The question addressed here is what number of layers gives SnS2 (CdI2 type) a band gap of 1.431 eV, allowing a deviation of 0.009 eV. It is answered by calculations with PBEsol+SOC in FLEUR MaX-R8.1. Before these calculations, all structures were relaxed with PBE+D3(BJ). Calculations are available only at 1, 2, 3 and 4 layers.

The value obtained at 3 layers, the starting point, is 1.394 eV.

Being below the target, the first value does not by itself indicate how to proceed, so 4 layers is tried next and gives 1.319 eV.

Since the last change was in the wrong direction, 1 layer is tried instead and yields 1.493 eV.

The next setting, 2 layers, lies between 1 layer and 3 layers, whose results straddle the target. It gives 1.429 eV.

This agrees with the target of 1.431 eV within the tolerance, and the search ends after four runs.

All of the runs discussed so far are collected in the table below, in chronological order.

| layers | band gap (eV) |
|---|---|
| 3 | 1.394 |
| 4 | 1.319 |
| 1 | 1.493 |
| 2 | 1.429 |